Using UPET with PET-MAD-S 1.6, we look for the pressure at which the density of NiPdSi2 (P4mm) comes to 7.29 g/cm³, to within 0.01 g/cm³. Sampling is restricted to 0, 1.5, 3 and 4.5 GPa, with nothing in between.

At 0 GPa, the first run gives 7.15 g/cm³.

Next is 3 GPa, chosen because pressure raises the density and the value so far is too low. It gives 7.29 g/cm³. This falls within the tolerance, so the search for 7.29 g/cm³ ends with two runs.